Search over biaxial strain in the (001) plane for PtIrGe2 (Pmn2_1). Target density: 14.266 g/cm³ within 0.020 g/cm³. Each run is a PBEsol calculation in VASP 6.6.1. The available settings are -1.6, -0.8, 0, +0.8 and +1.6 %. No others can be run.

Starting point: 0 %. Result: 14.069 g/cm³. Current value: too low. Since stretching a crystal usually lowers its density, the search moves toward −1.6 %. The run at −1.6 % gives 14.275 g/cm³. This lies within the tolerance. The search ends. Exactly 14.266 g/cm³ corresponds to about −1.530 %, interpolated between runs.